We searched for the biaxial strain in the (001) plane that gave MgZnF4 (Cmmm) a minimum direct gap of 5.114 eV, within 0.005 eV. The calculations used PBEsol in FLEUR MaX-R8.1. We did not relax the structures here. That had been done earlier with LDA. We could run the calculations at -2.25, -1.5, -0.75 and 0 % and at no other settings.

At 0 %, the first run gave 5.078 eV.

The first run sat at the edge of the available settings, and its value came out too low. That left one side to search. -0.75 % came next and gave 5.114 eV. The target was 5.114 eV, and this result fell within the tolerance. The search ended.